For CeO2 (fluorite), the share of Ce replaced by Hf is sought at which the density comes to 9.7 g/cm³, with a tolerance of 0.2 g/cm³. Each run uses PBE as implemented in VASP. The available runs are restricted to the settings 0, 25, 50, 75 and 100 %.

The search starts at 25 %, where the result is 7.8 g/cm³. This is below the target, and a single run does not show in which direction to move. A second run is therefore made at 50 %. It gives 8.7 g/cm³. A linear estimate from the last two runs places the target near 78 %. The closest setting available, 75 %, yields 9.7 g/cm³. This meets the target within the tolerance, and the search is concluded.